The aim is to find the strain along [1-100] under uniaxial stress that brings the minimum direct gap of Mg4H2O5 (P-3m1) to 6.124 eV within 0.005 eV. We calculate this with HSE06@PBE in GPAW 26.7.0. All crystal structures are relaxed beforehand with PBE+D3(BJ). We compute this quantity only at 0, +0.5, +1 and +1.5 %.

The first run, at +1 %, gives 6.090 eV. This lies below the target, and one point cannot show how the value changes, so a second run follows at +0.5 %. It gives 6.123 eV. This run satisfies the tolerance and completes the search.